Among 15 crystals that contain caesium, we search for one with an electronic permittivity of 2.83 within 0.20, calculating each candidate separately with PBEsol in Quantum ESPRESSO. From earlier calculations we already have the minimum direct gap for every candidate:

| candidate | structure | minimum direct gap (eV) |
|---|---|---|
| Cs2NiF6 | Fm-3m | 1.9 |
| Cs2InAgF6 | Fm-3m | 1.9 |
| Cs2NaYF6 | Fm-3m | 7.1 |
| Cs2PtCl6 | Fm-3m | 1.9 |
| Cs2HgTe | Heusler | 2.0 |
| Cs2PdC2 | P-3m1 | 1.7 |
| Cs2TiAg2S4 | P4_2/mcm | 1.8 |
| Cs2HgS | Heusler | 1.9 |
| CsCaBr3 | cubic perovskite | 4.7 |
| CsAu2Br3 | Cmcm | 1.4 |
| Cs3Sb2Cl9 | P321 | 2.2 |
| CsKTe | half-Heusler | 2.3 |
| CsSrH3 | cubic perovskite | 2.5 |
| Cs3RbCl4 | Im-3m | 5.0 |
| Cs2SnF6 | Fm-3m | 5.7 |

Since earlier results for crystals that contain caesium show that a larger minimum direct gap mostly comes with a lower electronic permittivity, the minimum direct gap serves as a guide.

For Cs2HgS, the first candidate, the result is 6.59. To bring the value down, Cs2SnF6 is calculated (minimum direct gap 5.7 eV, larger): 2.13. From a linear estimate, the target corresponds to a minimum direct gap near 5.1 eV. The closest remaining crystal is Cs3RbCl4, at 5.0 eV, and its result is 2.92. This is the crystal we were looking for, so the search ends.